Among 10 crystals of three elements, the search is for a crystal with a density of 9.62 g/cm³, allowing 0.20 g/cm³. Each candidate's density is computed in turn with r2SCAN+D3(BJ) in the unnamed code. The mean atomic mass is already known for each candidate and is listed in the following table.

<table>
<tr><th>candidate</th><th>mean atomic mass (u)</th></tr>
<tr><td>Cu2AuSn3 (Cm)</td><td>113</td></tr>
<tr><td>HfTi3O8 (Immm)</td><td>38</td></tr>
<tr><td>BeIBr (Ima2)</td><td>72</td></tr>
<tr><td>CeSeO (half-Heusler)</td><td>78</td></tr>
<tr><td>InCuAg2 (P-6m2)</td><td>99</td></tr>
<tr><td>HfSeS (C2/m)</td><td>97</td></tr>
<tr><td>LiCuS (half-Heusler)</td><td>34</td></tr>
<tr><td>Al2TeSe2 (R-3m)</td><td>68</td></tr>
<tr><td>ScAuF4 (Cmmm)</td><td>53</td></tr>
<tr><td>La2Si2O7 (P2_1/m)</td><td>41</td></tr>
</table>

Among crystals of three elements, previous calculations indicate that a higher mean atomic mass usually goes with a higher density. This trend informs which candidate to examine next.

The first candidate is ScAuF4, whose density comes out as 5.45 g/cm³. Too low, then. Moving to a higher mean atomic mass leads to Cu2AuSn3 (113 u), for which the calculation returns 9.55 g/cm³. That matches the target of 9.62 g/cm³, so this crystal is the one being looked for.